## Candidates with a given density from crystals of space group P4mm that contain bismuth

The target is a density of 3.52 g/cm³, with a tolerance of 0.20 g/cm³, among 9 crystals of space group P4mm that contain bismuth. Each candidate is calculated in turn with PBE in CP2K 2026.2. Below, each candidate is shown with its mean atomic mass, which is available in advance.

| candidate | mean atomic mass (u) |
|---|---|
| La2BiClF2 | 93 |
| NaSn2BiO6 | 57 |
| Ca4ZnBi | 72 |
| LiBiSe2 | 93 |
| CuBiO2 | 76 |
| Nb2Ge2BiSb | 110 |
| AgBiO2 | 87 |
| Ca4AlBi | 66 |
| AuBiO2 | 109 |

The choice of candidates follows a pattern seen in earlier results for crystals of space group P4mm that contain bismuth: a higher mean atomic mass mostly comes with a higher density.

1. Starting with Ca4AlBi, the calculation gives 3.22 g/cm³.
2. Too low. The search turns to Ca4ZnBi, whose mean atomic mass of 72 u is higher, and finds 3.59 g/cm³.

This crystal is the one that was looked for, found after two runs.